Solution: choosing among crystals that contain germanium by volume per atom

Problem: which of 13 crystals that contain germanium has a volume per atom of 10.52 Å³, to within 0.70 Å³? We calculate the volume per atom with optB88-vdW in CP2K, one candidate at a time. For each candidate we already have the mean atomic mass, which is shown here.

```json
[
  {"candidate": "TaWSi3Ge (Cm)", "mean atomic mass (u)": 86.95},
  {"candidate": "GeSeS (P3m1)", "mean atomic mass (u)": 61.22},
  {"candidate": "PdPtSiGe (P2_1/m)", "mean atomic mass (u)": 100.55},
  {"candidate": "SiGeSn (Cm)", "mean atomic mass (u)": 73.14},
  {"candidate": "TaNb2Ge6 (C222)", "mean atomic mass (u)": 89.17},
  {"candidate": "Co2Pt2Si3Ge (Pm)", "mean atomic mass (u)": 83.11},
  {"candidate": "HfSiGe (Fdd2)", "mean atomic mass (u)": 93.07},
  {"candidate": "ScInGe2Te5 (P3m1)", "mean atomic mass (u)": 104.78},
  {"candidate": "Mg2GeO4 (spinel)", "mean atomic mass (u)": 26.46},
  {"candidate": "Ga2Ge2Te5 (P-3m1)", "mean atomic mass (u)": 102.52},
  {"candidate": "Nb2Mo2Si5Ge3 (Amm2)", "mean atomic mass (u)": 61.34},
  {"candidate": "SiGe (NiAs type)", "mean atomic mass (u)": 50.36},
  {"candidate": "GeO2 (I4_1/amd)", "mean atomic mass (u)": 34.88}
]
```

Earlier results for crystals that contain germanium show that those with a higher mean atomic mass mostly have a larger volume per atom. We use this to decide which candidate to try next.

We start with SiGeSn and obtain 26.80 Å³. The value exceeds the target, so Mg2GeO4, with a lower mean atomic mass of 26.46 u, comes next and gives 10.44 Å³. The search ends here, since this is the crystal we wanted.